UPET 0.3.1 calculations with PET-MAD-S 1.6 guide the search. The target is an in-plane stress of −0.615 GPa for SiSn7 (Cm), within 0.100 GPa. We vary the biaxial strain in the (001) plane. Our data set gives results at -1.5, -0.75, +0.75 and +1.5 % only.

We start at +1.5 %. The result is 1.141 GPa. Our current result is too high. Because more stretching needs more tensile stress, we choose −0.75 % next. That run gives −0.589 GPa. This is close enough. We end the search here.